### Locating a target value of ionisation energy among films with (001) faces that contain oxygen

This section describes a search among 11 films with (001) faces that contain oxygen for an ionisation energy of 7.215 eV (tolerance 0.040 eV). Candidates were calculated sequentially with LDA in VASP. The atomic positions and cell parameters used were those obtained from a previous PBE relaxation.

The table below gives the band gap of each candidate, taken from earlier calculations.

| candidate | crystal structure | film | band gap (eV) |
|---|---|---|---|
| HfTiO4(001) | P2_1/c | 10.4 Å | 2.540 |
| MgGeO3(001) | C2/m | 17.8 Å | 2.350 |
| HfO2(001) | Pbca | 15.3 Å | 3.529 |
| ScGaO3(001) | C2/m | 11.7 Å | 2.364 |
| WPbO4(001) | I4_1/a | 12.3 Å | 3.227 |
| BaO2(001) | I4/mmm | 13.8 Å | 2.215 |
| ScTaO4(001) | P2/c | 10.3 Å | 3.179 |
| ZrGeO4(001) | I4_1/a | 10.7 Å | 3.531 |
| TiO2(001) | – | 9 Å, O at the surface | 2.381 |
| LaNbO4(001) | I4_1/a | 14.7 Å | 3.824 |
| Zr3HfO8(001) | Immm | 10.4 Å | 2.539 |

The choice of the next candidate draws on earlier results for films with (001) faces that contain oxygen, in which a larger band gap was mostly accompanied by a higher ionisation energy.

The calculation for BaO2(001), the first candidate, gives 4.736 eV. Being below the target, this result points to a larger band gap. LaNbO4(001), with 3.824 eV, was therefore calculated next and gives 7.231 eV. This crystal is therefore the one sought, and the search ends here.